Task: find the biaxial strain in the (110) plane at which HfTi2Si2 (I4/mmm) has a volume per atom of 17.012 Å³, within 0.050 Å³. The runs use PET-OMat-S in UPET 0.3.1. We can run the calculation at -2.4, -1.2, 0, +1.2 and +2.4 % only.

The first run is at 0 %. It gives 16.508 Å³.

The value so far is too low. We know that stretching a crystal usually gives it more volume. So the next setting is +2.4 %. It gives 16.989 Å³.

That is close enough. The search took two runs.